**Effective hole mass of GaInO3 (R-3) as a function of biaxial strain in the (0001) plane**

The aim of this series of runs is to find the biaxial strain in the (0001) plane at which the effective hole mass of GaInO3 (R-3) reaches 1.926 mₑ, within 0.010 mₑ. Each run is an r2SCAN calculation in VASP 6.6.1. Because runs are possible only at -0.5, 0, +0.5 and +1 %, any setting outside this list lies beyond what the data set can address.

A first calculation at 0 % returns 1.778 mₑ. This is too low, and a single run does not show which way to move, so a second run is made at -0.5 %, which gives 1.755 mₑ. The result moved in the wrong direction, so the next calculation is placed on the opposite side, at +0.5 %. It gives 1.932 mₑ. With this the search was complete, since the result is within the tolerance.

The table below lists every run described above in the order in which it was carried out.

\begin{tabular}{lr}
\hline
strain (\%) & hole mass (mₑ) \\
\hline
0 & 1.778 \\
-0.5 & 1.755 \\
0.5 & 1.932 \\
\hline
\end{tabular}